Target: an effective electron mass of 0.431 mₑ, within 0.080 mₑ. Candidates: 8 crystals of space group P2. Each is calculated in turn with PBE, using the unnamed plane-wave code. From earlier calculations, the candidates have the following band gaps:

```
candidate     band gap (eV)
Sc2TaNbO8               3.6
Al2Ga2SbAs2P            0.4
Si2GeSn3O12             2.0
SiGe2Sn3O12             2.4
Y2Sc2AlIn3N8            1.1
YScNb2O8                3.6
SnSiO4                  2.6
LuYTa2O8                4.2
```

Since earlier results for crystals of space group P2 mostly pair a larger band gap with a larger effective electron mass, the search is guided by the band gap.

1. The first candidate is Al2Ga2SbAs2P. Its effective electron mass comes out as 0.068 mₑ.
2. Too low, so next a crystal with a larger band gap: Y2Sc2AlIn3N8, at 1.1 eV. It gives 0.178 mₑ.
3. Drawing a straight line through the last two results gives a band gap of about 2.7 eV. The closest remaining crystal is SnSiO4, at 2.6 eV, with 0.532 mₑ.
4. Linear estimate from the last two results: band gap about 2.2 eV. The nearest remaining candidate, SiGe2Sn3O12 at 2.4 eV, gives 0.447 mₑ.

With this result the target 0.431 mₑ is met, and this crystal is the answer.